# Search over biaxial strain in the (001) plane for the density of Cr2MoSi6 (C222)

At which biaxial strain in the (001) plane does Cr2MoSi6 (C222) have a density of 5.48 g/cm³? Tolerance 0.01 g/cm³. Runs use PET-OMat-S in UPET 0.3.1. Settings are limited to -0.5, 0, +0.5 and +1 %. Other values cannot be run.

First run at 0 %: 5.44 g/cm³. The result is too low. From physics, stretching a crystal usually lowers its density. So the search goes to -0.5 %. It gives 5.48 g/cm³. The result is within the tolerance. The search is finished after two runs.